Which of the crystals of space group P4_2/mnm meets the minimum direct gap requirement

The task is to find which of 9 crystals of space group P4_2/mnm has a minimum direct gap of 3.26 eV, within 0.20 eV. We calculate the minimum direct gap one candidate at a time with GLLB-SC in GPAW 26.7.0. A prior r2SCAN relaxation fixes the structures used here. Below, the table shows the mean atomic mass already available for all candidates.

| candidate | mean atomic mass (u) |
|---|---|
| BeO | 12.51 |
| ZnS | 48.72 |
| AlN | 20.49 |
| In3Ru | 111.38 |
| BeSe | 43.99 |
| ZnO | 40.69 |
| BeS | 20.54 |
| CdO | 64.20 |
| MgO | 20.15 |

For crystals of space group P4_2/mnm, earlier results link a higher mean atomic mass to a smaller minimum direct gap in most cases, and the search follows this trend.

First, AlN yields 6.22 eV. Above target. Next comes ZnS, with a higher mean atomic mass (48.72 u), and the result is 3.88 eV. A linear estimate places the target at about 56.20 u in mean atomic mass, so we run CdO, whose mean atomic mass of 64.20 u is nearest. The result is 0.97 eV. The search ends without a match. The results so far and the search rule put the wanted crystal at a mean atomic mass between 48.72 u and 64.20 u, but no untried candidate falls in that range. The closest result belongs to ZnS, at 3.88 eV.